This search determined the biaxial strain in the (0001) plane at which the maximum zone-centre phonon frequency without LO shift of AlBPN (P3m1) equalled 885.6 cm⁻¹ within 2.0 cm⁻¹, using PBEsol in Quantum ESPRESSO. At no setting other than -3, -2, -1 and 0 % was a run possible.

A first calculation at 0 % yielded 852.5 cm⁻¹. The value from the first run was too low, and that run had already used a setting at the limit of the range. This left settings on one side only. The run with −1 % gave 861.9 cm⁻¹.

A straight line through the last two runs reached the target at about −3.5 %. The nearest available setting, −3 %, gave 886.2 cm⁻¹. This was within the tolerance, and the search ended.